## Selecting the biaxial strain in the (0001) plane for a given band gap in Al2O3 (R-3)

This section seeks the biaxial strain in the (0001) plane for which Al2O3 (R-3) attains a band gap of 5.46 eV, allowing a deviation of 0.04 eV. The band gap is calculated with PBE using CP2K. Structural relaxation had been carried out beforehand with PBEsol, and the resulting structures were used without further change. Runs were possible at -0.8, 0, +0.8 and +1.6 % only, and the discussion below is confined to these settings.

A first run is made at 0 %, yielding 5.76 eV. This value is above the target, and a single run does not reveal in which direction the setting should change. A second calculation is therefore made at +0.8 %, giving 5.56 eV. Although the change went the right way, it fell short of the target, so the setting is advanced to +1.6 %. The result there is 5.34 eV. Although the target of 5.46 eV falls between the results obtained for +0.8 % and +1.6 %, which are neighbouring settings, neither result lies within the tolerance. Of the two, +0.8 % comes closest, giving 5.56 eV. A straight line drawn between the two results would meet the target at roughly +1.16 %.

For reference, the following table lists every run in the sequence in which it was performed.

```
strain (%)  band gap (eV)
0                    5.76
0.8                  5.56
1.6                  5.34
```